## Matching a target maximum atomic spin moment within films that contain zinc

Candidates from 10 films that contain zinc are calculated one by one with PBEsol in Quantum ESPRESSO until one has a maximum atomic spin moment of 3.73 μB within 0.10 μB.

From earlier calculations, the candidates have the following densities of states near the Fermi level.

| candidate | crystal structure | film | DOS within 0.2 eV of the Fermi level (states/eV per atom) |
|---|---|---|---|
| MnZn(110) | CsCl type | 6.2 Å | 0.87 |
| Mn2ZnNi(110) | P4/mmm | 4.1 Å | 0.66 |
| HfTiZn(001) | – | 11 Å, Hf at the surface | 0.83 |
| NbZn2Fe(110) | P4/mmm | 3.9 Å | 0.57 |
| ZnAlGa2Co4(110) | – | 8 Å, Zn at the surface | 0.89 |
| Mn2ZnAl(110) | P4/mmm | 7.7 Å | 0.88 |
| MnZnSe2(10-10) | P-3m1 | 6.5 Å | 0.28 |
| CaMnZn2(100) | P4/nmm | 8.1 Å | 0.84 |
| ZnCoSO(11-20) | P3m1 | 5.2 Å | 0.54 |
| ZnCo2Sn(110) | P4/mmm | 8.6 Å | 0.88 |

For films that contain zinc, earlier results indicate that the maximum atomic spin moment is mostly smaller where the density of states near the Fermi level is higher. This guides the choice.

1. The first candidate, ZnAlGa2Co4(110), gives 0.31 μB.
2. Being too low, the result calls for a lower density of states near the Fermi level. ZnCoSO(11-20), with 0.54 states/eV per atom, gives 2.29 μB.
3. A linear estimate from the last two results places the target at a density of states near the Fermi level of about 0.29 states/eV per atom. The closest remaining candidate is MnZnSe2(10-10), at 0.28 states/eV per atom, which gives 4.12 μB.

Based on the results so far and the search rule, the wanted crystal should have a density of states near the Fermi level between 0.28 states/eV per atom and 0.54 states/eV per atom, but none of the untried candidates falls in this range. The closest result was that of MnZnSe2(10-10), 4.12 μB.